Finding a target minimum direct gap among crystals of space group Cm

The goal is a minimum direct gap of 2.230 eV, with a tolerance of 0.100 eV. We go through 17 crystals of space group Cm one at a time and calculate the minimum direct gap with rSCAN in VASP. The crystal structures come from a prior relaxation with PBEsol. The table below lists the known mean atomic mass for every candidate.

<table>
<tr><th>candidate</th><th>mean atomic mass (u)</th></tr>
<tr><td>Al3Ga3InN7</td><td>35.93</td></tr>
<tr><td>Ga5InN6</td><td>45.62</td></tr>
<tr><td>AlGa2P2N</td><td>40.40</td></tr>
<tr><td>AlGa3O6</td><td>33.21</td></tr>
<tr><td>AlIn5Sb6</td><td>110.97</td></tr>
<tr><td>Y2ScBN4</td><td>36.20</td></tr>
<tr><td>Al2Ga5InSb8</td><td>93.22</td></tr>
<tr><td>ZnCd3Se4</td><td>89.81</td></tr>
<tr><td>Mg2Al3InO8</td><td>26.60</td></tr>
<tr><td>ScGa2BN4</td><td>31.41</td></tr>
<tr><td>Ge5Te3S2</td><td>81.01</td></tr>
<tr><td>Ge4SnTe3Se2</td><td>95.00</td></tr>
<tr><td>AlGa2SbP2</td><td>58.36</td></tr>
<tr><td>Zn3SnO4</td><td>47.36</td></tr>
<tr><td>ScIn2BN4</td><td>42.68</td></tr>
<tr><td>Si7Ge</td><td>33.65</td></tr>
<tr><td>LuGa3O6</td><td>48.01</td></tr>
</table>

The search draws on earlier results for crystals of space group Cm, which show that a higher mean atomic mass mostly comes with a smaller minimum direct gap. We start with ScIn2BN4, which gives 0.928 eV. Since the value is too low, the next choice is Mg2Al3InO8, with a lower mean atomic mass of 26.60 u. The calculation returns 3.807 eV. Joining the last two results by a straight line gives a mean atomic mass of roughly 35.41 u. We take Al3Ga3InN7 (35.93 u), the nearest candidate left, and obtain 2.256 eV. With this result, the crystal matches the target, and the search finishes.